I searched 14 crystals with the cubic perovskite structure for an elastic constant C12 of 25.82 GPa, with a tolerance of 5.00 GPa, calculating one candidate at a time with PBEsol in the unnamed plane-wave code.

For each candidate, the mean nearest-neighbour distance is known from earlier calculations and is shown below.

```
candidate  mean nearest-neighbour distance (Å)
ScAlO3                                    1.95
RbZnF3                                    2.22
VAlO3                                     1.94
SrHfO3                                    2.22
CsSnI3                                    3.31
SrTiO3                                    2.11
TiGeO3                                    2.08
YAlO3                                     1.99
CsSnCl3                                   2.99
KCoF3                                     2.18
ZnTlF3                                    2.23
CsPbI3                                    3.39
RbMgF3                                    2.20
CsSnF3                                    2.55
```

I chose the next candidate using a trend from earlier results: for crystals with the cubic perovskite structure, a larger mean nearest-neighbour distance mostly means a lower elastic constant C12.

First I calculated SrTiO3 and got 103.87 GPa.

Since the value is too high, the next choice is CsSnCl3, whose mean nearest-neighbour distance is larger at 2.99 Å. The result is 9.53 GPa.

The value is too low, so CsSnF3 is tried next for its smaller mean nearest-neighbour distance of 2.55 Å. It gives 26.24 GPa.

So this is the crystal I was looking for.